Determination of the biaxial strain in the (001) plane at which AlGaAsP (Pmm2) attains a target density

For AlGaAsP (Pmm2), the biaxial strain in the (001) plane giving a density of 3.95 g/cm³, with a tolerance of 0.01 g/cm³, was searched for. The calculations were carried out at the PBEsol level using Quantum ESPRESSO. Runs are available at -3, -2, -1 and 0 % only.

The search was started at 0 %. The result was 3.91 g/cm³. So far the result is too low. It is known that stretching a crystal usually lowers its density. Accordingly, -1 % is chosen as the next setting, and 3.96 g/cm³ is obtained.

The tolerance is met, and the search is concluded with two runs in total. The setting at which exactly 3.95 g/cm³ would be obtained is estimated by interpolation at about -0.80 %.